Here the question is which of 12 crystals of space group P3m1 reaches a minimum optical phonon frequency of 40.11 cm⁻¹, within 4.00 cm⁻¹. The candidates are calculated with PET-OMAD-S in UPET, one at a time. Earlier calculations already give the bulk modulus of each candidate, as listed in the table below.

| candidate | bulk modulus (GPa) |
|---|---|
| BeCd2Te2Se | 46 |
| Mg3Sn3SeS5 | 64 |
| Al5BPN5 | 179 |
| AgAuI2 | 40 |
| Cd2Hg2SeS3 | 56 |
| Si2Ge3C | 91 |
| CsAu3IN | 15 |
| Zn2Cd4Se3S3 | 58 |
| TiVMoN3 | 299 |
| B2PN | 214 |
| Mg3CdTeS3 | 50 |
| Ge2SnPb | 44 |

The choice is guided by earlier results for crystals of space group P3m1. In these, a higher bulk modulus mostly comes with a higher minimum optical phonon frequency. For the first candidate, B2PN, the minimum optical phonon frequency is 266.49 cm⁻¹. This is above the target. A lower bulk modulus should help. CsAu3IN has a bulk modulus of 15 GPa, and its result is 28.02 cm⁻¹. A linear estimate from the two most recent results suggests a bulk modulus of roughly 25 GPa. The closest candidate left is AgAuI2, at 40 GPa, which yields 16.94 cm⁻¹. AgAuI2 does not behave as the rule of thumb predicts, since its result moved away from the target. So other factors besides the bulk modulus play a part, and the search continues. As the value falls short of the target, a crystal with a higher bulk modulus is chosen next. This is Mg3Sn3SeS5, at 64 GPa, and the result is 42.11 cm⁻¹. That is close enough to 40.11 cm⁻¹, and the search ends with this crystal.